**Screening sheets that contain tin for a target electron affinity**

Which of 13 sheets that contain tin has an electron affinity of 5.634 eV, within 0.100 eV? The electron affinity is calculated with PBE+D3(BJ) in VASP 6.6.1, one candidate at a time. Earlier calculations give the following values of band gap for the candidates.

```
candidate                   form  band gap (eV)
Zr2TiSnN4Cl4            2 layers           1.34
SnP2S6              single layer           1.36
BaSnF4              single layer           4.16
SnPbI4              single layer           2.19
SnPbO2                  4 layers           0.79
SnPbI6              single layer           0.79
Pt2SnSe6            single layer           1.01
GeSn3Se8            single layer           0.42
TiSn4S10            single layer           0.66
PtSnSe4                 3 layers           0.37
TiSnS4              single layer           0.00
Ge3SnC4             single layer           1.93
SnS2          parallel, S over S           1.49
```

Earlier results for sheets that contain tin show that a larger band gap mostly comes with a smaller electron affinity. This trend guides the choice of candidates. The calculation for SnPbO2, chosen first, gives an electron affinity of 3.924 eV. This is below the target, so the next candidate has a smaller band gap: TiSnS4, with a band gap of 0.00 eV. It gives 6.284 eV. A linear estimate based on the last two results points to a band gap of about 0.22 eV, and PtSnSe4, the nearest remaining candidate at 0.37 eV, yields 4.918 eV. Outcome of the screening: no match. Expected range of band gap, from the results and the search rule: 0.00 eV to 0.37 eV. Untried candidates in that range: none. Closest computed value: 6.284 eV, for TiSnS4.